# Finding the share of Ti replaced by Hf that gives Y2Ti2O7 (Fd-3m) the wanted volume per atom

For Y2Ti2O7 (Fd-3m), I searched for the share of Ti replaced by Hf that gives a volume per atom of 12.4 Å³, within 0.1 Å³. The runs used SevenNet-l3i5+D3(BJ) in SevenNet 0.13.0. The runs are limited to 0, 25, 50, 75 and 100 %.

At 100 %, the first result is 13.0 Å³.

Since the first run already used a setting at the end of the range, there was nowhere to go but back. Its value had been too high. I moved to 50 %. That run gives 12.4 Å³.

This one is within the tolerance. The search is finished.